# The biaxial strain in the (001) plane required for a target minimum direct gap in ZrHf3O8 (P-42m)

The aim was to find the biaxial strain in the (001) plane for which the minimum direct gap of ZrHf3O8 (P-42m) equals 5.24 eV within 0.03 eV. All runs used LAK in VASP. All structures used here were relaxed beforehand with PBEsol. Calculations are available only at the following settings: -1, 0, +1 and +2 %.

The first run, at +2 %, gives 4.79 eV. A value below the target at the limiting setting restricted the search to the settings on the opposite side. Accordingly, 0 % was chosen for the second run, and it gave 5.22 eV. This agrees with the target of 5.24 eV within the tolerance, and the search ends after two runs.